## Target density of TiTe2 (CdI2 type): determination of the pressure

Calculations with r2SCAN+rVV10 in the unnamed code determine the pressure at which the density of TiTe2 (CdI2 type) comes to 5.88 g/cm³, within 0.08 g/cm³. Calculations are available only at -1, 0, 0.3, 0.7, 1.5, 3, 5, 7.5 and 10 GPa.

A first run at 0 GPa yields 6.15 g/cm³. The current value is too high. It is known that pressure raises the density, so the search moves to -1 GPa and obtains 5.86 g/cm³. This meets the target within the tolerance, and no further runs are needed. Exactly 5.88 g/cm³ lies at about -0.931 GPa, by interpolation between runs.